# Search for a target elastic constant C33 among crystals that contain carbon

The aim is to find, among 9 crystals that contain carbon, one with an elastic constant C33 of 146.9 GPa to within 10.0 GPa. Candidates are calculated one after another using MACE-MPA-0 in MACE 0.3.16.

Values of the formation energy, taken from earlier calculations, are shown for every candidate in the table.

| candidate | structure | formation energy (eV/atom) |
|---|---|---|
| TiTaVC | R3m | -0.2871 |
| HfMoCN | P-6 | -0.5570 |
| Si6GeSn2C7 | P3m1 | 0.1882 |
| Zr5C2N3 | R-3m | -1.4461 |
| CaC2 | I4/mmm | -0.0779 |
| Hf2Ta3C5 | I4/mmm | -0.8192 |
| NbWC | P3m1 | -0.2962 |
| Ti2V2WC5 | R-3m | -0.5615 |
| Zr3TaC4 | P-6m2 | -0.5643 |

Previous results show a trend within crystals that contain carbon: a higher formation energy mostly goes with a lower elastic constant C33. The search uses this to choose. Calculation begins with Zr3TaC4, which gives 364.7 GPa. The value is above the target. Moving to a higher formation energy, the search turns to Si6GeSn2C7 (0.1882 eV/atom), which gives 153.8 GPa. The result matches the target of 146.9 GPa within the tolerance, so this is the crystal that was looked for.